### Which value of the share of Ti replaced by Hf gives TiSi (Pnma) the wanted distance to the site's neighbours

We sought the share of Ti replaced by Hf at which the distance to the site's neighbours of TiSi (Pnma) reaches 2.620 Å, within 0.004 Å. The distance to the site's neighbours was calculated with MACE-MPA-0 in MACE. Only 0, 6.25, 12.5 and 25 % are available as settings for the runs.

We started at 25 %. This gives 2.702 Å. The result of the first run was too high. That run used a setting at the end of the range, so only one side was left to search. With 6.25 %, the value was 2.682 Å.

We went further in the same direction, to 0 %. This gives 2.620 Å. The target was 2.620 Å, and this result is within the tolerance. The search ended after three runs.